The question is at which biaxial strain in its plane the band gap of Ge2TeSe (single layer) reaches 0.658 eV, within 0.008 eV. I answer it with rev-vdW-DF2 calculations in VASP 6.6.1. For this check, calculations are possible at 0, +0.5, +1 and +2 % only, and I cannot add intermediate settings.

The first run, at 0 %, gives 0.608 eV. I began at one end of the available settings. The value was too low, so the only settings left to try were on one side, and I continued with +1 %. It gave 0.698 eV. From the last two runs, a linear estimate points to about +0.56 %, so I chose +0.5 % as the nearest available setting. It gives 0.661 eV. The result is within tolerance of the target, so no further runs are needed. Total: three runs.